**Dependence of the volume per atom of BaZn2 (Imma) on biaxial strain in the (001) plane**

At what biaxial strain in the (001) plane does the volume per atom of BaZn2 (Imma) reach 28.397 Å³ within 0.030 Å³? Runs with PBE in VASP settle this. Calculations are available only at -3, -2, -1 and 0 %, so the answer must be chosen from these settings.

The first run, at 0 %, gives 28.713 Å³.

Because stretching a crystal usually gives it more volume, a value that is too high calls for a move to -2 %. That setting gives 28.414 Å³.

This agrees with the target of 28.397 Å³ within the tolerance, so the search ends after two runs.